# Adjusting pressure to reach a target change in volume per atom for Mg3CdO4 (Pm-3m)

Question: at which pressure does the change in volume per atom of Mg3CdO4 (Pm-3m) reach -2.1 %, within 0.2 %? Answered with LDA calculations in SIESTA. Calculations can be done at 1.5, 3, 4.5 and 6 GPa only.

Initial setting 1.5 GPa gives -0.9 %. With the first run at one end of the range and its value too high, there is only one direction left to search. 3 GPa comes next and yields -1.8 %. Still short of the target. Going further, to 4.5 GPa, gives -2.6 %. Result of the search: no suitable setting. The neighbouring settings 3 GPa and 4.5 GPa give results on either side of -2.1 %, both outside the tolerance. 3 GPa comes closest, with -1.8 %. On a straight line between the two results, -2.1 % is reached at about 3.6 GPa.